## Screening crystals that contain zinc for a target maximum zone-centre phonon frequency without LO shift

This entry records a search among 13 crystals that contain zinc for one with a maximum zone-centre phonon frequency without LO shift of 482.70 cm⁻¹, within 10.00 cm⁻¹. Candidates are calculated one after another with PET-OMAD-S+D3(BJ), using UPET 0.3.1.

Earlier calculations give the following bulk modulus for the candidates:

```
candidate           bulk modulus (GPa)
Zn2CdHg2Te5 (Imm2)                  49
MgZn5Se6 (Pmm2)                     64
Zn5Te2Se2S (Imm2)                   64
Zn2SiGeP4 (I-4)                     91
Zn4Te3Se (Pmm2)                     57
Mg2ZnCl6 (C2/m)                     26
Zn6TeSe3S2 (P3m1)                   68
CdZnS2 (P3m1)                       71
MgZn2CdS4 (Pm)                      70
MgZnCd2Se4 (Amm2)                   56
MgZnSe2 (P6_3mc)                    57
Zn6Se5S (Cm)                        70
ZnSiN2 (R-3m)                      265
```

For crystals that contain zinc, previous results suggest that the maximum zone-centre phonon frequency without LO shift is mostly higher when the bulk modulus is higher, and the candidates are chosen with this in mind. The first calculation, for CdZnS2, gives a maximum zone-centre phonon frequency without LO shift of 337.00 cm⁻¹. Since this lies below the target, the next candidate is Zn2SiGeP4, with a higher bulk modulus of 91 GPa. It gives 480.33 cm⁻¹. This crystal is therefore the one that was looked for, and no further candidates need checking.